### Finding the biaxial strain in the (100) plane that gives AlGa2N3 (Cm) its target volume per atom

This part of the work searches over biaxial strain in the (100) plane for AlGa2N3 (Cm) until its volume per atom matches 10.869 Å³ to within 0.030 Å³, using PET-OMAD-S calculations in UPET. For now, the set of settings we can run is limited to -4.5, -3, -1.5 and 0 %.

The first run, at 0 %, gives 11.079 Å³.

So far the result is too high. Since stretching a crystal usually gives it more volume, we moved to -1.5 % next, and that gave 10.877 Å³.

That result falls inside the tolerance, which completes the search.